### A search among crystals of space group C2/m that contain oxygen for a given Young's modulus

One of 9 crystals of space group C2/m that contain oxygen with a Young's modulus of 265.1 GPa, within a tolerance of 8.0 GPa, is sought. The candidates are calculated in turn with PET-MAD-S 1.6, using UPET. For each candidate, the volume per atom has already been calculated. The values are given below.

| candidate | volume per atom (Å³) |
|---|---|
| SiGeSn2O8 | 10.27 |
| Cd2Bi2O7 | 16.59 |
| V2Cd2O7 | 14.05 |
| Hf2TiWO8 | 11.76 |
| Cd2P2O7 | 12.46 |
| Cd2Sb2O7 | 15.60 |
| Cd2As2O7 | 13.73 |
| SiGePb2O8 | 11.19 |
| Ir3WO8 | 10.93 |

In earlier results for crystals of space group C2/m that contain oxygen, the Young's modulus mostly falls as the volume per atom rises, a larger volume per atom going with a lower Young's modulus. This trend guides the selection.

The search begins with Cd2P2O7, and its Young's modulus is found to be 117.7 GPa. The value is too low. The next candidate is therefore SiGeSn2O8, whose volume per atom is smaller, at 10.27 Å³, and for which 321.9 GPa is obtained. A straight line through the last two results places the target at a volume per atom of about 10.88 Å³. Of the candidates left, Ir3WO8 comes nearest, with 10.93 Å³, and it gives 268.7 GPa. The target of 265.1 GPa is met within the tolerance, and the search among the crystals ends here.